## Setting the volume per atom of Sc3SnB (Pm-3m) by way of the strain along [111] under uniaxial stress

We look for the strain along [111] under uniaxial stress that brings the volume per atom of Sc3SnB (Pm-3m) to 20.45 Å³ (tolerance 0.02 Å³), calculating with PBE in VASP 6.6.1. Only a fixed set of settings can be run here: -2, -1, 0, +1 and +2 %.

A first run at 0 % comes out at 20.21 Å³.

We are too low at the moment. Since stretching a crystal usually gives it more volume, +2 % is the sensible next step. It comes out at 20.44 Å³.

Close enough to the target of 20.45 Å³. The search ends after two runs.